# The shear modulus of crystals that contain tungsten: a targeted search

Which of 11 crystals that contain tungsten has a shear modulus of 140.5 GPa, within 3.0 GPa? The candidates are calculated one by one with PET-OMat-S in UPET 0.3.1. The table below gives, for each candidate, the formation energy from earlier calculations.

```
candidate	formation energy (eV/atom)
TaReW2 (F-43m)	-0.15
TiCu4W (F-43m)	0.18
TiWSi2 (Pmc2_1)	-0.39
VWSi2Ge2 (Amm2)	-0.17
NbCrWSi6 (I4mm)	-0.36
WMoC (P3m1)	-0.07
CrNi10W (Cm)	0.01
TaW2CN2 (P3m1)	-0.48
Zr2VMn4W (R-3m)	-0.09
NbWMoSi6 (I4mm)	-0.42
Zr7WN8 (P-3m1)	-1.29
```

Among crystals that contain tungsten, a higher formation energy has mostly gone with a lower shear modulus in earlier results, and the search makes use of this.

1. Starting with NbWMoSi6, the calculation gives a shear modulus of 146.7 GPa.
2. The result lies above the target. Moving to a higher formation energy, the next candidate is NbCrWSi6, at -0.36 eV/atom, and it gives 141.9 GPa.

This crystal is therefore the one sought, and the search ends.